### Locating a chosen ionisation energy among films that contain oxygen

This section searches 9 films that contain oxygen for a crystal with an ionisation energy of 6.8 eV, to within 0.1 eV. Each candidate in turn is calculated in GPAW 26.7.0 with local orbitals with PBE. Relaxation of the crystal structures had been carried out with PBEsol before the present calculations. Earlier calculations give the band gap of each candidate, as listed in the following table.

| candidate | crystal structure | film | band gap (eV) |
|---|---|---|---|
| SiGeO4(100) | Pmn2_1 | 5.6 Å | 2.88 |
| HfO2(010) | – | 8 Å, Hf at the surface | 1.91 |
| TiZnO3(0001) | R-3 | 9.2 Å | 3.12 |
| MgZnO2(100) | Pmn2_1 | 6.5 Å | 2.23 |
| ZnO(001) | rock salt | 6.4 Å | 0.76 |
| SnSiO4(010) | Cmmm | 9.7 Å | 1.24 |
| HfTiO4(100) | C2 | 4.8 Å | 3.80 |
| Si5S2O8(001) | – | 9 Å, S at the surface | 3.17 |
| CaTiO3(001) | Pnma | 10.7 Å | 2.70 |

Within films that contain oxygen, earlier results show the ionisation energy mostly rising as the band gap does, so that a larger band gap points to a higher ionisation energy. This guides the selection.

The search starts with HfO2(010). Its ionisation energy is 3.8 eV.

Below the target as it is, this result calls for a crystal with a larger band gap. The choice falls on HfTiO4(100), with 3.80 eV, which gives 8.0 eV.

Drawing a straight line through the last two points, one expects the target at a band gap of roughly 3.26 eV. The nearest remaining crystal is Si5S2O8(001), with 3.17 eV, which yields 6.7 eV.

With this result inside the tolerance, the search among the crystals stops here.